Out of 11 crystals that contain selenium, which one comes to a minimum direct gap of 3.846 eV, within 0.070 eV? We check the candidates one after another with revTPSS in VASP. Before these calculations, the structures had been relaxed with PBEsol.

Here is the known mean atomic mass for each candidate:

| candidate | mean atomic mass (u) |
|---|---|
| Cd2TeSe (P3m1) | 107.85 |
| Mg3ZnSe4 (P3m1) | 56.77 |
| HgPbTeSe (R3m) | 153.59 |
| YAlSe3 (P6_3/mmc) | 70.56 |
| Sc2GeTe2Se2 (Imm2) | 82.24 |
| Na2SeO4 (Cmcm) | 26.99 |
| NaAsTeSe (P3m1) | 76.12 |
| Cd2TeSe (P-4m2) | 107.85 |
| Pb4Te3Se (P4/mmm) | 161.32 |
| Ca4Te3Se (Pm-3m) | 77.76 |
| Cd3PbSe4 (R3m) | 107.54 |

Previous results give us a rule of thumb for crystals that contain selenium. When their mean atomic mass is higher, their minimum direct gap is mostly smaller, and this guides the choice. The first candidate is Cd2TeSe (P-4m2), with a minimum direct gap of 0.706 eV. That is too low, so the next pick has a lower mean atomic mass: Na2SeO4, at 26.99 u. It gives 3.846 eV. So this is the crystal we set out to find, and it took two runs to get there.